For TiO2 (I4_1/amd), the share of Ti replaced by Hf is varied until the mean nearest-neighbour distance reaches 2.05 Å within 0.01 Å. Each run is a PBEsol calculation in VASP. Results are available for 0, 25, 50, 75 and 100 %, and nowhere in between.

Starting at 75 % gives a value of 2.00 Å. One run cannot show the direction, and this one came out too low. The next run, at 50 %, gives 1.98 Å. The last step went the wrong way, so the next run is on the other side, at 100 %. It gives 2.05 Å. This is within the tolerance, so the search ends here.